At which strain along [0001] under uniaxial stress does the mean nearest-neighbour distance of FeCo2MoP2 (P-62m) reach 2.2384 Å, within 0.0007 Å? I answer this with SevenNet-0 calculations in SevenNet 0.13.0. I can only run the calculations at 0, +1, +2 and +3 %, so the answer must be picked from these settings.

The first calculation is at 0 %. It gives 2.2431 Å. Because the first setting was already the last one available in its direction, a value that is too high leaves me with one side to search. I pick +1 % and obtain 2.2385 Å. That is close enough to 2.2384 Å, and the search ends.